Goal: find, among 11 crystals that contain arsenic, a crystal whose density is 4.4 g/cm³ within 0.1 g/cm³. Calculations use rev-vdW-DF2 in VASP 6.6.1, one candidate at a time.

Candidates and their known mean atomic mass:

```
candidate      structure  mean atomic mass (u)
Sb4As2TeSe3           Cm                 100.1
TiAs2O6F2          P-3m1                  30.2
Ge2BiAsTe5          P3m1                 118.6
AlBAs2              Cmm2                  46.9
NbAsI              P-6m2                  98.2
Sn4SbAs3Te8S2         Cm                 105.9
Tl3As5O9            P31m                  66.6
GaBAsN              P3m1                  42.4
GeAs2Te2S2           R3m                  77.4
NiAsSe3             C2/m                  74.1
LaNi2As2          I4/mmm                  81.2
```

Previous data on crystals that contain arsenic link a higher mean atomic mass to a higher density in most cases, and that steers which candidate comes next.

A first calculation on Ge2BiAsTe5 returns 6.7 g/cm³. Above target, so the next pick is NiAsSe3, whose mean atomic mass, 74.1 u, is lower. Result: 5.9 g/cm³. Too high. Next is GaBAsN, which has a lower mean atomic mass (42.4 u), giving 4.9 g/cm³. The result lies above the target, so the search moves to a lower mean atomic mass. TiAs2O6F2, at 30.2 u, gives 3.5 g/cm³. All four runs are done, and the search stops without a crystal that meets the target of 4.4 g/cm³. By the rule we followed and the values in hand, the mean atomic mass should lie between 30.2 u and 42.4 u. Among the candidates not yet tried, none lies there. Best so far: GaBAsN, with 4.9 g/cm³.